We ask what pressure brings the mean nearest-neighbour distance of Sc2Sb2Te3Se3 (Pm) to 2.7640 Å, allowing a deviation of 0.0010 Å. The answer is sought through calculations with rev-vdW-DF2 in VASP. It should be kept in mind that the available settings are restricted to 0, 1, 2 and 4 GPa, and no calculation can be performed between or beyond them.

We begin at 4 GPa, where the calculation gives 2.7462 Å.

It is known that pressure usually brings the atoms closer together. With the current value too low, this fixes the side on which the search must continue, and the run with 1 GPa returned 2.7644 Å.

The run at 1 GPa gives 2.7644 Å, which lies within the tolerance, so 1 GPa is the answer.